This brief looks among 8 crystals that contain cerium for one with an effective hole mass of 1.562 mₑ, with a tolerance of 0.040 mₑ. Runs use PBE in GPAW 26.7.0, one candidate at a time. Known band gaps from earlier calculations, one per candidate:

```
candidate     structure  band gap (eV)
SrCeO3             P3m1          1.849
Li8CeO6             R-3          2.480
CeAg2As2          P-3m1          0.411
CeTeO      half-Heusler          0.652
CeZr3O8           Pm-3m          2.042
CeSO       half-Heusler          1.067
CaCeZr2O7          Imma          1.135
CeSeO      half-Heusler          0.893
```

For crystals that contain cerium, earlier results show band gap and effective hole mass mostly rising together: a larger band gap usually means a larger effective hole mass. I pick candidates accordingly. Starting with CeSO, I obtain 1.257 mₑ. Below the target, so the next candidate should have a larger band gap. CaCeZr2O7, at 1.135 eV, gives 1.537 mₑ. It matches the target of 1.562 mₑ, and I stop after two runs.